At which pressure does the density of Sn2CO6 (C222) reach 3.99 g/cm³, within 0.05 g/cm³? Calculations with PBE in VASP answer this. We can compute the crystal only at 0, 3, 6 and 12 GPa.

We start at 0 GPa and obtain 3.78 g/cm³. The value so far is too low. Since pressure raises the density, the next run moves to 3 GPa, which gives 3.99 g/cm³. The value falls inside the tolerance around the target, which ends the search after two runs.